Here we search 12 crystals of space group R3m that contain arsenic for one whose c-axis thermal expansion coefficient at 300 K comes to 3.22 ×10⁻⁶/K within 0.60 ×10⁻⁶/K. Calculations with PET-OMAD-S in UPET 0.3.1 are run for one candidate at a time.

The table below lists the shear modulus for each candidate, taken from earlier calculations.

\begin{tabular}{lr}
\hline
candidate & shear modulus (GPa) \\
\hline
Al3GaAs3P & 37 \\
AlBAsN & 88 \\
Al2SbAs & 31 \\
B2SbAs & 83 \\
GaInAs2 & 29 \\
Al3BAs4 & 40 \\
Ga4SbAs2P & 35 \\
K4CdAsP & 8 \\
GaBAs2 & 53 \\
Ga3AlAs4 & 37 \\
InBAsN & 61 \\
GaTlAsP & 30 \\
\hline
\end{tabular}

For crystals of space group R3m that contain arsenic, earlier results show that the shear modulus and the c-axis thermal expansion coefficient at 300 K mostly move in opposite directions, so that a higher shear modulus goes with a smaller c-axis thermal expansion coefficient at 300 K. We used this trend to pick the next candidate.

We begin the search with Ga4SbAs2P and obtain a c-axis thermal expansion coefficient at 300 K of 4.86 ×10⁻⁶/K. We need to bring the value down, so the next crystal should have a higher shear modulus. We pick Al3GaAs3P (37 GPa) and get 3.72 ×10⁻⁶/K. With this result the crystal meets the requirement, and the search stops.